We calculate the minimum direct gap of NbReMo2S8 (single layer) with PBEsol in GPAW 26.7.0 at several values of the biaxial strain in its plane until it equals 1.103 eV within 0.010 eV. Runs can be made at 0, +1, +2 and +3 % only.

The run at +1 % comes out at 1.172 eV.

This is too high. To find the direction, a second run at +2 % gives 1.102 eV. This matches 1.103 eV within the tolerance. The search ends after two runs.